We look among 12 crystals that contain barium for one with a volume per atom of 21.1 Å³, within 1.0 Å³. The candidates are calculated one after the other with optB88-vdW, using CP2K 2026.2.

For each candidate we already know the mean atomic mass, as listed below.

```
candidate         mean atomic mass (u)
BaGeCl4 (P4/nmm)                  58.6
BaIF (P4/nmm)                     94.4
BaO (rock salt)                   76.7
Ba2HfO4 (I4/mmm)                  73.9
Ba3SrBiSb (Imm2)                 138.4
Ba3SrBiSb (Pmmm)                 138.4
BaSrTi2O6 (P4mm)                  41.7
BaAl4 (I4/mmm)                    49.1
K3Ba (Fm-3m)                      63.7
Ba2ZrO4 (I4/mmm)                  61.4
Ba2TiO4 (I4/mmm)                  55.2
BaZrS3 (P3m1)                     64.9
```

Within crystals that contain barium, earlier calculations suggest that a higher mean atomic mass usually comes with a larger volume per atom. That tendency guides which candidate is tried next.

Starting with Ba2HfO4, we obtain a volume per atom of 17.0 Å³. As the result lies below the target, the next choice is BaIF, with a higher mean atomic mass of 94.4 u. It gives 29.7 Å³. The last two results, taken on a straight line, point to a mean atomic mass of about 80.5 u. We therefore take BaO, whose mean atomic mass of 76.7 u is nearest, and obtain 21.7 Å³. This crystal is therefore the one we were looking for, and no further candidates need checking.